For IrMoO5 (Amm2), which biaxial strain in the (001) plane gives a mean nearest-neighbour distance of 1.900 Å within 0.001 Å? Calculations with PET-OMat-S in UPET 0.3.1 answer this. We can run at -2.4, -1.6, -0.8 and 0 % and at no other setting.

At −0.8 %, the first calculation gives 1.889 Å.

It is known that stretching a crystal usually moves its atoms apart. The value is too low, so 0 % is the next setting. It gives 1.900 Å. That meets the target of 1.900 Å within the tolerance. No further runs are needed.